Target mean nearest-neighbour distance for Li2Ni3SbO8 (R-3m) and the biaxial strain in the (0001) plane that yields it

For Li2Ni3SbO8 (R-3m), the biaxial strain in the (0001) plane is changed until the mean nearest-neighbour distance comes to 1.951 Å, within 0.003 Å. Method: PBEsol. Program: VASP 6.6.1. Runs are available only at 0, +1.5, +3 and +4.5 %.

Starting at 0 % gives 1.925 Å.

The value is too low, and stretching a crystal usually moves its atoms apart. So +3 % comes next. It gives 1.976 Å.

A straight line through the last two runs reaches the target at about +1.5 %. The nearest setting available is +1.5 %. It gives 1.950 Å.

That is close enough to 1.951 Å. Search done after three runs.